# Picking a crystal by its density from crystals that contain silver

Among 10 crystals that contain silver, we want one whose density comes to 11.476 g/cm³, within 0.200 g/cm³. The calculations use vdW-DF-cx in VASP, one candidate at a time. For every candidate, the mean atomic mass is known in advance:

```json
[
  {"candidate": "CuAg", "structure": "R-3m", "mean atomic mass (u)": 85.71},
  {"candidate": "AgPd2Sn", "structure": "P-6m2", "mean atomic mass (u)": 109.86},
  {"candidate": "AgPd", "structure": "R-3m", "mean atomic mass (u)": 107.15},
  {"candidate": "AgAu2Sn", "structure": "P-6m2", "mean atomic mass (u)": 155.13},
  {"candidate": "LiAg2", "structure": "cubic Laves", "mean atomic mass (u)": 74.23},
  {"candidate": "CrAgTe2", "structure": "P-3m1", "mean atomic mass (u)": 103.77},
  {"candidate": "NaAg2", "structure": "cubic Laves", "mean atomic mass (u)": 79.58},
  {"candidate": "Cu4AgSn", "structure": "F-43m", "mean atomic mass (u)": 80.13},
  {"candidate": "Zn2AgAu", "structure": "Heusler", "mean atomic mass (u)": 108.90},
  {"candidate": "NbAg3Se4", "structure": "P-43m", "mean atomic mass (u)": 91.55}
]
```

Here is a helpful pattern from earlier results: among crystals that contain silver, the mean atomic mass and the density mostly rise together. So we let the mean atomic mass guide our choice.

1. We start with Zn2AgAu. Its density comes out as 11.785 g/cm³.
2. That is too high, so next we try a crystal with a lower mean atomic mass: AgPd, whose mean atomic mass is 107.15 u. It gives 11.442 g/cm³.

This is the one we were after, with the target of 11.476 g/cm³ met, and the search ends after two runs.